We ask at which pressure the change in volume per atom of ZnSiBiP (R3m) reaches -2.003 %, within 0.100 %, and answer with PBE calculations in GPAW 26.7.0. The answer has to come from a fixed set of settings, because runs are possible only at 0.5, 1, 1.5 and 2 GPa.

We begin at 2 GPa, which gives -3.815 %. Our first choice is the setting at one end of the range, and the result is too low. Only one side is left to search. We continue with 1.5 GPa, which gives -2.913 %.

If we draw a straight line through the last two results, it hits the target near 1.00 GPa. At 1 GPa, the nearest setting, we obtain -1.979 %. This result meets the target within the tolerance, and the search ends.